**Determination of the strain along [010] under uniaxial stress at which WSnO5 (C2) attains a specified effective electron mass**

This record addresses the following question: at which strain along [010] under uniaxial stress does the effective electron mass of WSnO5 (C2) reach 1.338 mₑ, within 0.004 mₑ? The answer is determined by calculations with MS2 in VASP 6.6.1. All calculations start from structures previously relaxed with r2SCAN. The search is restricted to the computed settings, namely 0, +1, +2 and +3 %.

The first run, at +1 %, gives 1.312 mₑ.

The value is lower than required. A second run, at +3 %, is needed to see which way it changes, and it gives 1.371 mₑ.

A straight line through the last two runs reaches the target at about +1.9 %. The nearest available setting is +2 %, which gives 1.338 mₑ.

As the result falls within the tolerance, the search is complete.